Which of 12 films with (11-20) faces has a surface energy of 2.788 J/m², within 0.100 J/m²? The surface energy is calculated with PBE in Quantum ESPRESSO, one candidate at a time. Before the search, we gather the mean nearest-neighbour distance of each candidate from earlier calculations into a table.

| candidate | crystal structure | film | mean nearest-neighbour distance (Å) |
|---|---|---|---|
| HfMoN2(11-20) | P-6m2 | 7.4 Å | 2.12 |
| Hf2Ti2CN3(11-20) | R-3m | 6.3 Å | 2.08 |
| WMoN2(11-20) | P6_3/mmc | 7.2 Å | 2.11 |
| WN2(11-20) | P6_3/mmc | 8.8 Å | 1.60 |
| SrCaCu2Sb2(11-20) | P-3m1 | 4.5 Å | 2.69 |
| ZnGeO3(11-20) | R3c | 7.6 Å | 1.84 |
| Pd2TeSe(11-20) | P-6m2 | 8.1 Å | 2.63 |
| TaN(11-20) | WC type | 5.9 Å | 2.12 |
| Zn4CdSe5(11-20) | R3m | 6.2 Å | 2.45 |
| Nb4CS2N(11-20) | P-3m1 | 6.6 Å | 2.22 |
| GaIn2SbP2(11-20) | P3m1 | 6.4 Å | 2.54 |
| Ti2PN(11-20) | R-3m | 4.8 Å | 2.19 |

Since earlier results for films with (11-20) faces show the surface energy mostly falling as the mean nearest-neighbour distance rises, we choose candidates with this in mind.

A calculation for SrCaCu2Sb2(11-20) comes first and yields 0.728 J/m². We are below the target, so we move to Hf2Ti2CN3(11-20), with a smaller mean nearest-neighbour distance of 2.08 Å. Its result is 2.833 J/m². We have found the crystal we were looking for, which ends the search.